This section determines the biaxial strain in the (0001) plane at which the maximum zone-centre phonon frequency without LO shift of NiS (NiAs type) reaches 261.4 cm⁻¹, within 0.5 cm⁻¹. The answer is obtained from MACE-MPA-0 calculations in MACE. The available runs are restricted to the settings -1, 0, +1 and +2 %.

The search starts at 0 %, where the result is 264.2 cm⁻¹.

This is above the target, and a single run does not show in which direction to move. A second run is therefore made at -1 %. It gives 267.0 cm⁻¹.

The last two results, joined by a straight line, reach the target at roughly +1.0 %. At +1 %, the nearest available setting, the result is 261.1 cm⁻¹.

With this result the target of 261.4 cm⁻¹ is met within the tolerance, and the search ends.